We want the pressure at which Ti2AlAuO6 (P4/mmm) has a lattice parameter c of 7.483 Å, to within 0.005 Å. The runs use r2SCAN in the unnamed code. The available settings are 0, 3, 6, 9 and 12 GPa. There are no runs at any other setting.

At 6 GPa, the result is 7.507 Å. We know that pressure usually shortens the lattice parameters. With the current value too high, that points to 12 GPa, and the run there gives 7.458 Å. A linear estimate from the last two runs gives about 8.9 GPa. The closest available setting is 9 GPa, and it gives 7.482 Å. That meets the target of 7.483 Å within the tolerance, which ends the search.